**Matching a chosen Debye temperature within crystals of space group Pmma**

The search covers 8 crystals of space group Pmma, looking for a Debye temperature of 411.9 K give or take 7.0 K. Each candidate is calculated in turn, with PET-MAD-S 1.6 in UPET. Values of volume per atom for the candidates come from earlier calculations and are given below.

| candidate | volume per atom (Å³) |
|---|---|
| NbWPC | 13.28 |
| GeSn | 29.11 |
| Pt2SiGe | 15.45 |
| ZrTaV4 | 15.75 |
| VWB4 | 8.25 |
| HfTiGe2 | 17.18 |
| MgHfZn4 | 16.05 |
| Cu3AuSn4 | 19.88 |

Among crystals of space group Pmma, a larger volume per atom has mostly gone with a lower Debye temperature in earlier results. The search uses this as a guide, within crystals of space group Pmma.

For GeSn, the first candidate, the Debye temperature is 231.5 K. Below the target, so the search moves to a smaller volume per atom. HfTiGe2, with 17.18 Å³, gives 262.5 K. The result falls short. Choosing a smaller volume per atom leads to NbWPC (13.28 Å³), which gives 399.7 K. That is too low, so next comes a crystal with a smaller volume per atom: VWB4, at 8.25 Å³. It gives 691.2 K. The search ended without a match. The results so far and the rule guiding the search put the volume per atom of the wanted crystal between 8.25 Å³ and 13.28 Å³. No untried candidate falls in that range. The closest result was that of NbWPC, at 399.7 K.